### Screening crystals of the CsCl type for a target elastic constant C44

To find which of 10 crystals of the CsCl type had an elastic constant C44 of 30 GPa (tolerance 2 GPa), I calculated the elastic constant C44 candidate by candidate using SevenNet 0.13.0 with SevenNet-l3i5.

I started from the mean nearest-neighbour distance values that earlier calculations had produced for the candidates:

| candidate | mean nearest-neighbour distance (Å) |
|---|---|
| MgPd | 2.762 |
| ScCd | 3.072 |
| ZnAu | 2.765 |
| ScRu | 2.784 |
| TiAg | 2.834 |
| YCu | 3.012 |
| MgAg | 2.889 |
| RuSi | 2.546 |
| SrMg | 3.629 |
| LuAu | 3.060 |

I relied on a trend seen in earlier results for crystals of the CsCl type: a larger mean nearest-neighbour distance mostly came with a lower elastic constant C44.

I started with TiAg, which gave 54 GPa.

Since the value was too high, I went for ScCd, with a larger mean nearest-neighbour distance of 3.072 Å. It came out at 29 GPa.

The result was within the tolerance, so the search among the crystals ended here after two runs.